This section locates, by MEAM calculations in LAMMPS 22 Jul 2025, the strain along [111] under uniaxial stress for which the transverse strain of Ni (fcc) equals 0.34 % within 0.03 %. Calculations are available only at -1.5, -0.75, +0.75 and +1.5 %.

The calculation at -0.75 %, the starting point, gives 0.17 %. The value so far is too low. Since a crystal that is stretched in one direction usually shrinks across it, the next run used -1.5 %, which gave 0.35 %. With this, the search for 0.34 % is complete after two runs.